Suppose we want the volume per atom of HfSn3O8 (P2) to be 11.6 Å³, within 0.1 Å³. At which pressure does this happen? We find out through calculations with PBEsol, run in VASP 6.6.1. Only 0, 3, 6 and 12 GPa are available as settings for the runs, and any answer must be chosen from among them.

The first run is made at 0 GPa and gives a value of 12.0 Å³.

Since the result so far is too high and since pressure lowers the volume per atom, the sensible next step is 3 GPa. Running it gives 11.8 Å³.

From a linear estimate based on the latest two runs, the target should be reached at about 6.0 GPa. We choose 6 GPa as the nearest setting and obtain 11.6 Å³.

That result is close enough to the target, 11.6 Å³, and the search ends after three runs.